It is to be determined at which biaxial strain in the (001) plane the mean nearest-neighbour distance of Sn (diamond) reaches 2.860 Å, within 0.002 Å. This is answered by calculations with r2SCAN in VASP. The available settings are limited to 0, +1.5, +3 and +4.5 %, and no runs are possible at other values.

The first run is made at 0 % and gives 2.844 Å. The value obtained so far is too low. Since stretching a crystal usually moves its atoms apart, the next run is made with +1.5 %, which gives 2.859 Å. This is within the tolerance around the target of 2.860 Å, and the search is ended after two runs.